Which of 10 crystals of space group P6_3/mmc has a transverse speed of sound of 3.54 km/s, within 0.07 km/s? The transverse speed of sound is calculated for one candidate at a time with SevenNet-l3i5 in SevenNet. The table below lists the known mean atomic mass of every candidate.

```
candidate  mean atomic mass (u)
Fe2Re                      99.3
CdNi2Si                    64.5
MnPtGe                    107.5
Mg2GaInO5                  34.8
YGaO3                      41.3
GaWN2                      70.4
SrLiAl                     40.5
Ti3GaN2                    40.2
Ti3InN2                    47.7
Ti3AlN2                    33.1
```

The choice of the next candidate follows a tendency seen in earlier results for crystals of space group P6_3/mmc, where a higher mean atomic mass mostly goes with a lower transverse speed of sound.

For MnPtGe, the first candidate, the transverse speed of sound comes out as 1.08 km/s. With the result below the target, we continue with YGaO3, whose mean atomic mass is lower at 41.3 u. It gives 3.51 km/s. This value agrees with the target of 3.54 km/s within the tolerance, so this crystal is the one looked for.